We look for a crystal among 10 films that contain tellurium whose electron affinity is 4.46 eV, to within 0.04 eV. Each candidate is calculated in turn with r2SCAN, using VASP.

Earlier calculations provide the band gap for every candidate, as summarised below.

```
candidate,crystal structure,film,band gap (eV)
MgCd4Te4S(010),Cm,9.1 Å,2.09
Cd2Hg2Te3Se(11-20),R3m,11.6 Å,0.90
MgZnCd3Te5(11-20),R3m,9.0 Å,2.11
CdSnPbTe3(11-20),P3m1,4.4 Å,1.21
Cs2TeI6(111),Fm-3m,6.7 Å,1.96
Hg5Te2S3(11-20),R3m,6.6 Å,1.29
MgZn2Te3(100),Imm2,10.9 Å,2.43
Cd4TeS3(11-20),R-3m,7.8 Å,0.61
Sc2Ge2Te4Se(010),Cm,5.8 Å,1.61
CdSiTeC(11-20),R3m,3.9 Å,1.61
```

For films that contain tellurium, previous results indicate that the electron affinity is mostly smaller where the band gap is larger. This trend is used to choose candidates. The search begins with CdSnPbTe3(11-20). Its calculated electron affinity is 3.93 eV. The result lies below the target. We therefore move to a smaller band gap and calculate Cd4TeS3(11-20) (0.61 eV), which yields 4.63 eV. A straight line through the last two results places the target at a band gap of about 0.76 eV. The closest remaining candidate is Cd2Hg2Te3Se(11-20) (0.90 eV), which gives 4.46 eV. It matches the target of 4.46 eV within the tolerance, and the search stops after three runs.